## Matching a wanted electron affinity within films with (110) faces

The target is an electron affinity of 0.931 eV, within 0.090 eV. The candidates are 9 films with (110) faces. Each is calculated in turn with PBEsol in VASP.

The table gives the band gap for each candidate. These values come from earlier calculations.

```
candidate,crystal structure,film,band gap (eV)
SrF2(110),fluorite,6.1 Å,5.34
ZnSiAs2(110),I-42d,4.0 Å,1.17
Rb2IBr(110),P4/mmm,10.6 Å,4.03
MgSe(110),zinc blende,12.6 Å,2.70
Sc2Si2O7(110),C2/m,10.1 Å,4.22
Si3Ge(110),Cmcm,"12.7 Å, H-capped",0.81
Sc2GaN3(110),I4/mmm,4.4 Å,1.19
LiZnN(110),half-Heusler,8.6 Å,0.63
MgO(110),–,"7 Å, Mg at the surface",1.90
```

Among films with (110) faces, a larger band gap mostly goes with a smaller electron affinity. Earlier results show this. We use it to pick the next candidate.

First candidate: Sc2Si2O7(110), with an electron affinity of 3.025 eV.

Too high. The next candidate needs a larger band gap. We take SrF2(110), at 5.34 eV. The result is 0.923 eV.

This matches the target of 0.931 eV. The crystal sought is found after two runs.